**Which of the crystals of space group Cmmm meets a target effective electron mass?**

Using the unnamed code at the r2SCAN+rVV10 level, we calculate the effective electron mass of 9 crystals of space group Cmmm one at a time until a value of 0.53 mₑ, within 0.01 mₑ, is found.

Previously computed values of the minimum direct gap are collected for all candidates in the following table.

| candidate | minimum direct gap (eV) |
|---|---|
| RbKAl2H8 | 3.12 |
| BaCaZr2O6 | 3.87 |
| SiCO4 | 2.79 |
| YSc4GaN6 | 0.74 |
| Ba4SrZr5O15 | 3.90 |
| RbKAl2Br8 | 2.88 |
| TaSbO5 | 1.19 |
| Ba4Zr5SnO15 | 3.50 |
| SiGeSn2O8 | 2.37 |

Previous results for crystals of space group Cmmm reveal a positive correlation: those with a larger minimum direct gap mostly exhibit a larger effective electron mass. This informs the order of evaluation. The first candidate, RbKAl2Br8, gives an effective electron mass of 0.38 mₑ. The result is below the target, so BaCaZr2O6, with a larger minimum direct gap of 3.87 eV, is calculated next and gives 0.53 mₑ. The target is reproduced within the tolerance, and this crystal is accordingly selected.